### Films with (11-20) faces screened by surface energy

Among 12 films with (11-20) faces, one with a surface energy of 1.05 J/m², within 0.10 J/m², was sought. Each candidate was calculated in turn with PET-MAD-S 1.6 in UPET. The mean nearest-neighbour distance of each candidate was known from earlier calculations and is listed below.

| candidate | crystal structure | film | mean nearest-neighbour distance (Å) |
|---|---|---|---|
| Hf4CN3(11-20) | R-3m | 4.8 Å | 2.20 |
| ScAlN2(11-20) | R-3m | 9.1 Å | 1.98 |
| AgInTe2(11-20) | R3m | 9.3 Å | 2.75 |
| MgAl7(11-20) | R-3m | 5.8 Å | 2.77 |
| InAg(11-20) | WC type | 6.3 Å | 2.81 |
| AlInAs2(11-20) | R3m | 8.3 Å | 2.48 |
| Cd2AsCl(11-20) | P3m1 | 4.4 Å | 2.53 |
| AlGa2P3(11-20) | P3m1 | 5.8 Å | 2.33 |
| CaMgS2(11-20) | R-3m | 3.8 Å | 2.46 |
| AlAg(11-20) | WC type | 10.2 Å | 2.73 |
| Cd2HgSeS2(11-20) | P3m1 | 8.5 Å | 2.50 |
| GaInP2(11-20) | P3m1 | 6.0 Å | 2.38 |

Earlier results for films with (11-20) faces showed that those with a larger mean nearest-neighbour distance mostly had a lower surface energy. This guided the choice of candidates.

The search began with AlInAs2(11-20), whose surface energy came out as 0.65 J/m². The result was below the target, and the next candidate was chosen with a smaller mean nearest-neighbour distance. This was GaInP2(11-20) (2.38 Å), which gave 0.71 J/m². Since the value was too low, AlGa2P3(11-20) was calculated next, as its mean nearest-neighbour distance of 2.33 Å was smaller. The result was 0.98 J/m². This was the crystal that had been looked for, and the search ended after three runs.